# Which biaxial strain in its plane gives GaSe (single layer) the wanted band gap

To find the biaxial strain in its plane at which the band gap of GaSe (single layer) is 1.814 eV, within 0.040 eV, I ran a series of calculations with PBEsol in VASP. Runs are possible only at -0.8, 0, +0.8 and +1.6 %, so that is the set of settings to choose from.

At 0 %, the first calculation came out at 2.106 eV. Since the result was too high and one point alone gives no direction, I added a run at −0.8 %, which came out at 2.297 eV. Since the last step made things worse, I went to +1.6 % on the other side instead, where the result was 1.735 eV. Because the target falls between the values at 0 % and +1.6 %, the obvious next setting was +0.8 %, which gave 1.918 eV. The search ended without a match. The target of 1.814 eV lies between the results for the neighbouring settings +0.8 % and +1.6 %, but neither comes within the tolerance. +1.6 % is the closer one, giving 1.735 eV. Interpolating linearly between the two, the target would be reached at about +1.25 %.